**Which of the crystals of space group Cmmm has the wanted degree of spin polarisation near the Fermi level**

Which of 13 crystals of space group Cmmm has a degree of spin polarisation near the Fermi level of 86.41 %, within 3.00 %? We calculate the degree of spin polarisation near the Fermi level for one candidate at a time, using PBE in Quantum ESPRESSO 7.5. Before these calculations, the structures had been relaxed with a different method, PBEsol.

The table below gives the known mean atomic mass of every candidate.

| candidate | mean atomic mass (u) |
|---|---|
| NbCrO4 | 35 |
| NbMn | 74 |
| VCrO4 | 28 |
| MgCuF4 | 27 |
| FePt3 | 160 |
| NbCrS4 | 46 |
| CoRu | 80 |
| CoPd | 83 |
| CoAg | 83 |
| NbCrSe4 | 77 |
| FeCo | 57 |
| AgRu | 104 |
| NbVO4 | 35 |

I used a trend from earlier results for crystals of space group Cmmm. In these, a higher mean atomic mass mostly comes with a lower degree of spin polarisation near the Fermi level. The search begins with FePt3. Its degree of spin polarisation near the Fermi level is 33.96 %. The value is too low, so the next crystal needs a lower mean atomic mass. We try AgRu (104 u) and get 9.62 %. With AgRu, we got further from the target. This does not fit the rule of thumb. The mean atomic mass is only part of the story. The search continues. Since the result is too low, we look for a lower mean atomic mass. MgCuF4 has 27 u. Its result is 100.00 %. Since the result is too high, we look for a higher mean atomic mass. NbCrS4 has 46 u. Its result is 31.97 %. A linear estimate from the last two results gives a mean atomic mass of about 31 u. VCrO4 is the closest of the remaining candidates, with 28 u. It gives 96.32 %. The value is too high, so the next crystal needs a higher mean atomic mass. We try NbCrO4 (35 u) and get 88.20 %. It meets the target within the tolerance. The search needed six runs to find this crystal.